### Search among crystals that contain copper for a specified volume per atom

From a set of 14 crystals that contain copper, a crystal with a volume per atom of 11.411 Å³ (tolerance 0.500 Å³) is sought. The calculations are carried out with PET-OMat-S in UPET 0.3.1, for one candidate at a time.

For all candidates, the mean atomic mass is available in advance, as shown below.

| candidate | structure | mean atomic mass (u) |
|---|---|---|
| CuIr | R-3m | 128 |
| CuBiTe2 | R3m | 132 |
| In6CoCu2Au3 | P2/m | 122 |
| CoNi2Cu3 | Cm | 61 |
| Nb2CoCuSn2 | P3m1 | 91 |
| CuF | zinc blende | 41 |
| ZrTiCu | P4/nmm | 68 |
| CsCu3S2 | C2/m | 65 |
| VCu8 | I4/mmm | 62 |
| MgCuSn | half-Heusler | 69 |
| BeCu2GeTe2Se2 | C2 | 78 |
| Mn2Al6Cu3Re | C2/m | 54 |
| Al2Cu | Cmcm | 39 |
| Al7CuRu8 | I4/mmm | 66 |

Previous results for crystals that contain copper suggest that the volume per atom is mostly larger when the mean atomic mass is higher, and the candidates are chosen accordingly.

The first candidate is Nb2CoCuSn2, whose volume per atom comes out as 17.241 Å³.

With the value too high, CoNi2Cu3 is chosen next for its lower mean atomic mass of 61 u. The calculation returns 11.360 Å³.

The deviation from the target is within the tolerance, which identifies this crystal as the one sought.